**Determination of the pressure at which Fe3Co3Ni2 (Pmmm) attains a target density**

We searched for the pressure that brought the density of Fe3Co3Ni2 (Pmmm) to 8.80 g/cm³, within 0.04 g/cm³, using PET-OMat-S calculations performed with UPET 0.3.1. The grid of settings comprised 0, 2, 4 and 6 GPa only.

Starting at 0 GPa, we obtained 8.58 g/cm³.

Because pressure raises the density, and the result up to that point was too low, 2 GPa was chosen next. It gave 8.68 g/cm³.

From the last two points, a linear estimate put the target at roughly 4.4 GPa. The closest setting, 4 GPa, was used next and gave 8.79 g/cm³.

This agreed with the target of 8.80 g/cm³ within the tolerance, and no more runs were needed after three runs.